The question was at which biaxial strain in the (0001) plane the band gap of Al3GaInAs5 (R3m) would be 0.30 eV, with a tolerance of 0.01 eV. It was answered by runs with PBEsol+D3(BJ) in SIESTA. The crystal structures had been relaxed beforehand with PBE. The runs were restricted to the following settings: -0.75, 0, +0.75 and +1.5 %.

The run at 0 % came first and gave 0.34 eV.

The result exceeded the target, but one run alone did not indicate the direction. A second run at +0.75 % gave 0.30 eV.

With this value inside the tolerance, the search was complete after two runs.